The task is to find the biaxial strain in the (001) plane that gives Cu3Au (Cu3Au type) a volume per atom of 12.889 Å³, to within 0.010 Å³. The volume per atom is calculated with PBEsol in VASP. Calculations can be run only at the settings 0, +1.2, +2.4 and +3.6 %.

The first run, at 0 %, gives 12.802 Å³. The current value is too low. Since stretching a crystal usually gives it more volume, the setting should move accordingly. The next run uses +1.2 %. Its value is 12.890 Å³. This value is close enough to the target of 12.889 Å³. No further run is needed. An interpolation between the runs places the exact value of 12.889 Å³ near +1.19 %.